Using r2SCAN in VASP 6.6.1, we look for the share of Te replaced by Se at which CdTe (zinc blende) reaches a volume per atom of 30.6 Å³, allowing 0.3 Å³ either way. Runs can only be done at the following settings: 0, 25, 50, 75 and 100 %.

The first result, at 100 %, is 28.9 Å³.

The first run already used the setting at one end of the range, and the result came out too low. That leaves only the settings on one side, so the next run uses 75 %, which gives 30.4 Å³.

With that, the result is inside the tolerance and no further runs are needed.